We determine the biaxial strain in its plane at which Sb2Te3 (single layer) has a mean nearest-neighbour distance of 3.0411 Å. The tolerance is 0.0020 Å. Calculations use PBE as implemented in the unnamed plane-wave code. Calculations are available only at -2, -1, 0, +1 and +2 %.

At +2 %, the first calculation yields 3.0728 Å. The result to date is too high. The next step follows from the fact that stretching a crystal usually moves its atoms apart. Setting 0 % gives 3.0530 Å. The last two runs define a straight line. This line meets the target at about −1.2 %. We use −1 %, the nearest available setting, and obtain 3.0423 Å. This is within the tolerance, so no further run is needed.